At which share of W replaced by Nb does the work function of WTe2 (sheet) equal 4.695 eV, within 0.020 eV? Calculations with PBE in CP2K 2026.2 settle it. The geometries were not relaxed in these runs. They had been relaxed with PBEsol before. Only 0, 8.33, 12.5 and 25 % can be used. Other settings are not available for runs.

The first run is at 8.33 %. It gives 4.469 eV.

The result lies below the target. A second setting is needed to see the trend. At 25 %, the value is 4.682 eV.

This lies within the tolerance. The search took two runs.